**Formation energy as a criterion for choosing among crystals of space group P-3m1**

Calculations with PBEsol in VASP 6.6.1 are made, one candidate after another, to find which of 10 crystals of space group P-3m1 reaches a formation energy of −0.328 eV/atom within 0.060 eV/atom.

The mean nearest-neighbour distance of each candidate, known from earlier calculations, is listed in the table below.

```
candidate   mean nearest-neighbour distance (Å)
CrNiSe2                                  2.4876
Ga3Te2S                                  2.7629
Al2InN3                                  2.0964
K3LiCr2O8                                1.9071
GaIn2Sb3                                 2.9316
Bi2Se                                    3.0111
V2Ge2Te5                                 2.7905
Zr4NbCrN6                                2.2042
CaMg2Ni3H9                               1.8127
CoNiPd                                   2.5179
```

The selection is guided by a trend found earlier for crystals of space group P-3m1: those with a larger mean nearest-neighbour distance tend to have a higher formation energy. The search begins with Zr4NbCrN6. Its formation energy is calculated to be −1.597 eV/atom. Being too low, this result points to a crystal with a larger mean nearest-neighbour distance. The choice falls on GaIn2Sb3 (2.9316 Å), which yields 0.019 eV/atom. Drawing a straight line through the last two points, one expects the target at a mean nearest-neighbour distance of roughly 2.7754 Å. Ga3Te2S, with 2.7629 Å, lies nearest to this and yields −0.255 eV/atom. This is too high, so a crystal with a smaller mean nearest-neighbour distance is taken next: CoNiPd, whose mean nearest-neighbour distance is 2.5179 Å. It gives 0.099 eV/atom. The outcome for CoNiPd departs from what the mean nearest-neighbour distance would suggest, moving away from the target. With this in mind, the search is continued. Since the value is too high, CrNiSe2 is calculated next, its mean nearest-neighbour distance (2.4876 Å) being smaller. The result is −0.309 eV/atom. This crystal therefore meets the requirement, and the search ends.